I had 12 crystals of space group P3m1 and wanted one with a band gap of 3.280 eV, give or take 0.100 eV. Using TM in VASP, I calculated the band gap for one candidate after another. The table below lists the volume per atom for every candidate, taken from earlier calculations.

| candidate | volume per atom (Å³) |
|---|---|
| TiSi2C3 | 11.16 |
| BeCd5Te4Se2 | 30.24 |
| ScGa5N6 | 12.00 |
| In3NiCu | 17.85 |
| AlSiCN | 10.34 |
| ScAl5N6 | 11.03 |
| GaSiCN | 10.74 |
| Ge3C | 16.84 |
| AlIn3As3N | 23.26 |
| In3NiPd | 18.49 |
| InSiCN | 12.52 |
| ScIn5N6 | 15.43 |

Earlier results offer a useful hint for crystals of space group P3m1. Those with a larger volume per atom mostly have a smaller band gap, so I chose with that in mind.

The first candidate is ScGa5N6, and its band gap comes out as 1.958 eV. The value is too low, so the next candidate has a smaller volume per atom: AlSiCN, at 10.34 Å³, giving 3.280 eV. That value is what I was looking for, so the search ends with this crystal.